### The maximum zone-centre phonon frequency without LO shift of crystals of space group R3m that contain tin and the choice of one crystal to match a target

We searched among 11 crystals of space group R3m that contain tin for one with a maximum zone-centre phonon frequency without LO shift of 451 cm⁻¹, within 30 cm⁻¹, calculating the maximum zone-centre phonon frequency without LO shift of one candidate at a time with PBEsol in VASP. Each candidate's bulk modulus had been calculated earlier. The values were as follows.

| candidate | bulk modulus (GPa) |
|---|---|
| GeSn3Se4 | 46.89 |
| SiSnC2 | 169.43 |
| CdSnSeS | 66.45 |
| GeSn2N4 | 187.67 |
| Si3Sn | 73.81 |
| ZnSnN2 | 140.97 |
| SiGe4SnN8 | 229.46 |
| GeSn3S4 | 46.62 |
| MgSnSeC | 50.00 |
| Si4SnC5 | 197.75 |
| Zn3CdSiSnO8 | 165.36 |

For crystals of space group R3m that contain tin, earlier results indicated that a higher bulk modulus mostly went with a higher maximum zone-centre phonon frequency without LO shift. We used this to choose among the candidates.

The first candidate was CdSnSeS, whose maximum zone-centre phonon frequency without LO shift came out as 193 cm⁻¹. The value lay below the target, so the search moved to a higher bulk modulus. For ZnSnN2, with 140.97 GPa, the calculation gave 622 cm⁻¹. Being too high, the result led to the choice of Si3Sn, a crystal with a lower bulk modulus of 73.81 GPa, which yielded 465 cm⁻¹. The result was within the tolerance of the target, which identified this crystal as the one sought.